### Which of the crystals that contain oxygen has the band gap we are after

Here is the search for a band gap of 1.458 eV, within 0.100 eV, among 14 crystals that contain oxygen. Each candidate was calculated in turn with LDA in SIESTA. All structures had been relaxed beforehand with r2SCAN+D3(BJ).

Here are the known values of the mean atomic mass for all the candidates.

| candidate | structure | mean atomic mass (u) |
|---|---|---|
| FeC5O5 | C2/c | 17.8 |
| V2O5 | P2_1/m | 26.0 |
| MoO2 | fluorite | 42.6 |
| Si3GeC2O4 | C2 | 24.5 |
| Si2H2O3 | R-3 | 15.2 |
| ZnCdH4O4 | P2/m | 24.6 |
| Hg3SO6 | P3_121 | 73.0 |
| Nb2SO3 | Pm | 44.3 |
| NbSO | Pm | 47.0 |
| Nb2S3O | Pm | 49.7 |
| CuSnO2 | P4mm | 53.6 |
| H5C9SClO | P-1 | 11.6 |
| HgH3CSO3 | C2/c | 32.9 |
| MnC2O6 | P2_1/c | 19.4 |

For crystals that contain oxygen, previous results suggest that the mean atomic mass and the band gap mostly move in opposite directions. Candidates with a higher mean atomic mass should therefore have a smaller band gap, and I chose on that basis.

The first candidate was MoO2, and its band gap came out as 0.000 eV.

Too low, so I picked V2O5, whose mean atomic mass of 26.0 u is lower. Its result was 1.438 eV.

This one fits, and the search ended after two runs.